### Tuning the mean nearest-neighbour distance of Co3Ru3WMo (P-6m2) by pressure

This entry seeks the pressure at which Co3Ru3WMo (P-6m2) has a mean nearest-neighbour distance of 2.5481 Å. A deviation of 0.0030 Å is accepted. The runs use PBE in VASP. The permitted settings are 0, 5, 10 and 20 GPa. Runs at other settings are not possible.

The first run, at 0 GPa, gives 2.5996 Å.

The result up to now is too high. The relevant fact is that pressure usually brings the atoms closer together. This points toward 10 GPa. At 10 GPa the value is 2.5723 Å.

A straight line through the last two runs reaches the target at about 18.9 GPa. The nearest available setting is 20 GPa. It gives 2.5486 Å.

This is close enough to the target. No further runs are needed.

Every run is listed in the table that follows. The rows keep the order in which the runs were made.

| pressure (GPa) | mean nearest-neighbour distance (Å) |
|---|---|
| 0 | 2.5996 |
| 10 | 2.5723 |
| 20 | 2.5486 |